# Locating a wanted phonon-limited resistivity at 300 K among crystals of two elements

Among 9 crystals of two elements, one with a phonon-limited resistivity at 300 K of 44.91 μΩ cm within 1.00 μΩ cm is the goal. We compute the phonon-limited resistivity at 300 K candidate by candidate with PBEsol in the unnamed plane-wave code.

For each candidate, earlier calculations already provide the Drude plasma energy. The following table summarises these values.

\begin{tabular}{lr}
\hline
candidate & Drude plasma energy (eV) \\
\hline
Hf2Si (I4/mcm) & 3.62 \\
NiMo3 (Cu3Au type) & 7.64 \\
Li3Zn2 (R-3m) & 6.47 \\
WP2 (C2/m) & 2.83 \\
TiP (NiAs type) & 3.88 \\
NiRh2 (Immm) & 6.04 \\
NbW2 (CdI2 type) & 7.77 \\
AlCu (P3m1) & 6.91 \\
NbW4 (R-3m) & 7.24 \\
\hline
\end{tabular}

Earlier results for crystals of two elements show that those with a higher Drude plasma energy mostly have a lower phonon-limited resistivity at 300 K, and this guides the choice of the next candidate.

1. For the first candidate, Hf2Si, the calculation gives 22.68 μΩ cm.
2. The result falls short of the target. We turn to a crystal with a lower Drude plasma energy, WP2 with 2.83 eV, and obtain 45.18 μΩ cm.

The search therefore ends with this crystal, after two runs.